At which strain along [001] under uniaxial stress does the mean nearest-neighbour distance of Si2GeC (Cmm2) reach 2.068 Å, within 0.001 Å? We answer this with PBEsol calculations in GPAW. The settings available for the runs are 0, +1, +2 and +3 %, and no others.

The first run, at 0 %, gives 2.061 Å. The value so far is too low. Since stretching a crystal usually moves its atoms apart, we move to +1 %, which gives 2.065 Å. A straight line through the last two runs reaches the target at about +1.8 %. The nearest available setting is +2 %, which gives 2.068 Å. That result is close enough to the target of 2.068 Å, and we stop after three runs.